The question is at which biaxial strain in the (001) plane the density of La4Y2O9 (C2/m) comes to 6.14 g/cm³, within 0.01 g/cm³. It was answered by calculations with PBE using GPAW. Runs are restricted to the settings -0.8, 0, +0.8 and +1.6 %.

The search was begun at 0 %, where 6.17 g/cm³ was obtained. The result up to this point was too high. This, together with the fact that stretching a crystal usually lowers its density, led to +1.6 % being calculated next, and 6.11 g/cm³ was obtained. A straight line through the last two runs reaches the target at about +0.80 %. The nearest available setting, +0.8 %, gave 6.14 g/cm³. This lies within the tolerance, and the search was ended after three runs.